Calculations with PBEsol in VASP 6.6.1 are used to determine the biaxial strain in the (110) plane at which the density of Cr2FeRuN (P4/mmm) equals 8.62 g/cm³, within 0.02 g/cm³. Only a limited set of settings is available for the calculations, namely -1, 0, +1 and +2 %.

The first run, at 0 %, gives 8.78 g/cm³.
The next setting is fixed by the observation that stretching a crystal usually lowers its density. As the present value is too high, the run is made at +1 %. It gives 8.67 g/cm³.
The target has been approached but not reached. Continuing in the same direction, +2 % is chosen, and 8.55 g/cm³ is obtained.
No setting meets the tolerance. The neighbouring settings +1 % and +2 % give results on either side of 8.62 g/cm³, and the nearer of them, from +1 %, is 8.67 g/cm³. Linear interpolation between the two places the target at about +1.4 %.